My aim in this section is to find the pressure at which Si2C3 (R3m) attains a volume per atom of 9.373 Å³, to within 0.030 Å³. The calculations were done with rev-vdW-DF2, using VASP. Calculations are available only at the following settings: 0, 1.5, 3 and 6 GPa.

A first calculation at 1.5 GPa yields 9.712 Å³. It is known that pressure lowers the volume per atom. With the current value too high, this points me towards 6 GPa, where the result is 9.381 Å³. With this result inside the tolerance, no further runs are needed. The search took two runs.